For TiNiSi4 (P2/c), the pressure giving a mean nearest-neighbour distance of 2.3732 Å, within 0.0070 Å, was sought. The runs used MACE-MPA-0 in MACE 0.3.16. Runs were available for 0, 2.5, 5 and 10 GPa, and only for these.

A first run was made at 0 GPa. It gave 2.3571 Å. With the first run at the end of the range and its value too low, only one direction was left to search. The run at 5 GPa followed and returned 2.3907 Å.

Taking a straight line through the previous two runs, the target lay at about 2.4 GPa. 2.5 GPa was the nearest setting available and gave 2.3578 Å. Neither 2.5 GPa nor 5 GPa gave a result within the tolerance, although the target of 2.3732 Å lay between their results and no available setting lay between them. The closest result was 2.3578 Å, for 2.5 GPa. A straight line between the two results reached the target at about 3.7 GPa.